For EuGaO3 (C2/m), I determine with PBEsol calculations in the unnamed plane-wave code the strain along [100] under uniaxial stress at which the volume per atom comes to 13.70 Å³ within 0.01 Å³. Calculations were feasible at -1.6, -0.8, 0, +0.8 and +1.6 % and at no other setting.

The initial run at −1.6 % gives a value of 13.67 Å³. At this point my result was too low. It is known that stretching a crystal usually gives it more volume, so the next setting I chose was 0 %, and it yielded 13.73 Å³. The last two runs, joined by a straight line, put the target at roughly −0.80 %. At −0.8 %, the nearest available setting, I find 13.70 Å³. This matches the target of 13.70 Å³ within the tolerance, so I stopped the search after three runs.